## Tuning the volume per atom of LaYAl2O6 (I-42m) by strain along [110] under uniaxial stress

The task is to find the strain along [110] under uniaxial stress at which the volume per atom of LaYAl2O6 (I-42m) reaches 10.453 Å³, within 0.009 Å³. This is determined by calculations with PBEsol in Quantum ESPRESSO. Runs are limited to -1.2, 0, +1.2 and +2.4 %.

The first run, at +2.4 %, gives 10.568 Å³. The current result is too high. Since stretching a crystal usually gives it more volume, the next run uses 0 %, on the side this indicates. It gives 10.447 Å³. The result is within the tolerance, so no further runs are needed. Total: two runs. For exactly 10.453 Å³, interpolation between the runs gives a setting of about +0.12 %.